The shear strain between [001] and [110] giving BaLaCo2O6 (P4/mmm) a mean nearest-neighbour distance of 2.0942 Å (within 0.0005 Å) is sought. Each run uses PET-OMat-S in UPET. Runs are available only at 0, +1.5, +3 and +4.5 %.

Run 1, at 0 %: 2.1037 Å. Result of the first run is above the target. That run already sat at the limit of the range, so the search can only move one way. +1.5 % gives 2.1006 Å. Estimate by straight line: +4.6 %. Next run at +4.5 %: 2.0945 Å. This is within the tolerance around the target of 2.0942 Å, so the search ends here after three runs.

For reference, the runs in the order performed:

| strain (%) | mean nearest-neighbour distance (Å) |
|---|---|
| 0 | 2.1037 |
| 1.5 | 2.1006 |
| 4.5 | 2.0945 |